The question is which of 12 crystals of space group I-42m has an electronic permittivity of 6.44, within 0.20. The electronic permittivity is calculated with PBEsol in VASP, one candidate at a time. For each candidate, the band gap was calculated earlier. The table below collects these values.

```
candidate   band gap (eV)
Sc2CuAgS4           1.378
LiAg2PS4            1.645
Zr2HfTiO8           3.402
TiSn3O8             1.887
Mg2AlCuS4           2.072
Li3NbO4             5.311
Zn2GaAgS4           1.465
Zn2GaCuS4           1.300
NaMg2AlSe4          2.424
Na3VO4              3.877
BaNa2SiSe4          2.171
RbAg2PS4            1.151
```

Among crystals of space group I-42m, a larger band gap mostly goes with a lower electronic permittivity. Earlier results show this. The search uses it as a guide. The search starts with BaNa2SiSe4. The calculated electronic permittivity is 5.12. Since the value is too low, Zn2GaCuS4 follows. Its band gap of 1.300 eV is smaller. The calculation gives 7.18. Linear estimate: band gap of about 1.613 eV. Nearest remaining candidate: LiAg2PS4, at 1.645 eV. Result: 6.42. The tolerance is met. This crystal is the result of the search.